Which of 13 phosphorus-doped crystals has a substitution energy of 1.9 eV, within 0.2 eV? To find out, we calculate the substitution energy for one candidate after another with SevenNet-0 in SevenNet 0.13.0.

Earlier calculations already give the change in volume per atom of each candidate, as listed in the table below.

```
candidate  crystal structure                                                             defect  change in volume (%)
ZnCdO2                  P3m1                                          P-doped, cell of 32 atoms                   3.4
SiGe                      Cm                                          P-doped, cell of 36 atoms                  -0.1
TaNb2N3                P-6m2                                          P-doped, cell of 24 atoms                   4.0
MgZnCdO3                P3m1                                          P-doped, cell of 24 atoms                   4.2
In2SnTe                I-42d                                          P-doped, cell of 32 atoms                  -1.2
Si5Ge                  I-4m2                                          P-doped, cell of 30 atoms                  -0.4
Si2Ge                  P-3m1  P-doped, +1% biaxial strain in the (0001) plane, cell of 24 atoms                  -0.5
Na2PdC2                P-3m1                                          P-doped, cell of 30 atoms                   3.9
GaAlN2                   R3m                                          P-doped, cell of 28 atoms                   5.3
IrO2                P4_2/mnm                                          P-doped, cell of 24 atoms                   2.9
SnGeSiC                  R3m                                          P-doped, cell of 28 atoms                   3.8
TaNbC2                  Pmm2                                          P-doped, cell of 32 atoms                   2.9
Mg7ZnO8                 P2/m                                          P-doped, cell of 32 atoms                   5.5
```

Since earlier results for phosphorus-doped crystals show that those with a larger change in volume per atom mostly have a higher substitution energy, we let the change in volume per atom guide which candidate comes next.

A first calculation for P-doped SnGeSiC gives a substitution energy of -1.2 eV. Below target. A candidate with a larger change in volume per atom is taken: P-doped Mg7ZnO8, change in volume per atom = 5.5 %, giving 8.4 eV. The linear estimate from the last two results is a change in volume per atom of about 4.3 %, so we take P-doped MgZnCdO3, whose change in volume per atom of 4.2 % is nearest among those left. It gives 3.7 eV. A linear estimate based on the last two results points to a change in volume per atom of about 3.7 %. Among the candidates still open, P-doped Na2PdC2 (3.9 %) is nearest, giving 1.0 eV. Below target. The next choice is P-doped TaNb2N3, with a larger change in volume per atom of 4.0 %. Its result is 2.6 eV. The search ends here without a match. Going by the results so far and the rule that guided the search, the crystal we are after should have a change in volume per atom between 3.9 % and 4.0 %, but none of the candidates we have not yet tried falls in that range. The closest result came from P-doped TaNb2N3, at 2.6 eV.